The question is which biaxial strain in the (100) plane brings the mean nearest-neighbour distance of B3PN2 (I-4m2) to 1.652 Å, within 0.001 Å. It is answered by MACE-MPA-0+D3(BJ) calculations carried out with MACE. Runs are available at -2, -1, +1 and +2 % and at no intermediate or further settings.

A first run at -2 % results in 1.622 Å.

It is known that stretching a crystal usually moves its atoms apart. With the current value too low, this points to -1 % as the next setting. The run gave 1.632 Å.

A linear estimate from the last two results gives about +1.0 %. The closest setting that can be used is +1 %, and it gives 1.647 Å.

The straight line through the two most recent results crosses the target at about +1.7 %. At +2 %, the nearest setting available, the result is 1.652 Å.

This is within the tolerance, so the search ends after four runs.

All runs described above are summarised in the following table in chronological order.

| strain (%) | mean nearest-neighbour distance (Å) |
|---|---|
| -2 | 1.622 |
| -1 | 1.632 |
| 1 | 1.647 |
| 2 | 1.652 |